Target: a band gap of 4.08 eV, within 0.08 eV, among 8 crystals of space group P4mm that contain oxygen. Candidates are calculated one at a time with PBE0 in VASP. Before these calculations, all structures had been relaxed with LDA.

The mean atomic mass of each candidate is already known:

```
candidate,mean atomic mass (u)
PbZrO3,69.3
SnPbO3,74.8
SrTiO3,36.7
Cr2Ag6BrClO8,55.3
Cr2Au6BrClO8,85.0
Sr2HfTiO6,49.8
CaTiO3,27.2
BaTiO3,46.6
```

Among crystals of space group P4mm that contain oxygen, a higher mean atomic mass mostly goes with a smaller band gap, according to earlier results. The search uses this.

First candidate: Cr2Ag6BrClO8. Its band gap is 2.51 eV. That is too low. Next comes a crystal with a lower mean atomic mass: SrTiO3, at 36.7 u. It gives 4.07 eV. This crystal satisfies the search for 4.08 eV. Total: two runs.